Which of 13 crystals of space group R3m that contain phosphorus has an estimated Vickers hardness of 3.99 GPa, within 0.08 GPa? Calculations in MACE with MACE-MPA-0 answer this, one candidate after another. For each candidate, earlier calculations provide the volume per atom. The table collects these values.

| candidate | volume per atom (Å³) |
|---|---|
| AlInP2 | 23.55 |
| In8As4P3N | 26.43 |
| Ga5P4N | 19.01 |
| Al5P4N | 18.65 |
| Ga4InSbP4 | 23.71 |
| Al4AsP3 | 21.29 |
| Al2Ga5As5P2 | 22.77 |
| Al4SbAsP2 | 23.20 |
| Al2In3As3P2 | 25.79 |
| In5P3N2 | 21.93 |
| Al2AsP | 21.93 |
| Al4In3As3P4 | 24.15 |
| In5AsP4 | 27.26 |

Earlier results for crystals of space group R3m that contain phosphorus show a pattern. Those with a larger volume per atom mostly have a lower estimated Vickers hardness. This guides our choice among them.

The first crystal tried is Ga5P4N. The result is 5.89 GPa.

This is above the target. A larger volume per atom should help. Ga4InSbP4 has a volume per atom of 23.71 Å³, and its result is 4.95 GPa.

The value is too high. We therefore choose a crystal with a larger volume per atom. That crystal is In8As4P3N, with 26.43 Å³. It gives 3.56 GPa.

By a straight line through the last two results, the target lies near a volume per atom of 25.59 Å³. We take Al2In3As3P2, whose volume per atom of 25.79 Å³ is closest among those left. It gives 4.03 GPa.

The value meets the target of 3.99 GPa. The search ends with this crystal.